Search among 14 crystals of space group P-3m1 for a density of states near the Fermi level of 1.13 states/eV per atom, tolerance 0.02 states/eV per atom. Each candidate run separately with rVV10 in VASP. The table lists the volume per atom for each candidate. These values come from earlier calculations.

| candidate | volume per atom (Å³) |
|---|---|
| AlBAs2 | 18.92 |
| FePd2 | 14.78 |
| Ni2RuSi6 | 14.31 |
| TaSnSe2S2 | 23.25 |
| SnTeSe | 31.01 |
| V2Ge2Te5 | 27.30 |
| Ni2IrSi6 | 14.50 |
| Al3Cu2 | 15.18 |
| Ba2Bi2Te5 | 40.41 |
| Ni2PtSi6 | 14.84 |
| VSnS4 | 20.86 |
| ZrVS4 | 20.50 |
| NbSnSe2S2 | 23.10 |
| Ca2Bi2Te5 | 36.55 |

For crystals of space group P-3m1, a larger volume per atom mostly goes with a higher density of states near the Fermi level. That is from earlier results. We use it to pick the next candidate.

Run 1 is VSnS4. Its density of states near the Fermi level comes out at 0.40 states/eV per atom.

Under target, so larger volume per atom next. Candidate Ba2Bi2Te5, volume per atom 40.41 Å³. Result: 1.14 states/eV per atom.

This is the crystal we were looking for. The search ends.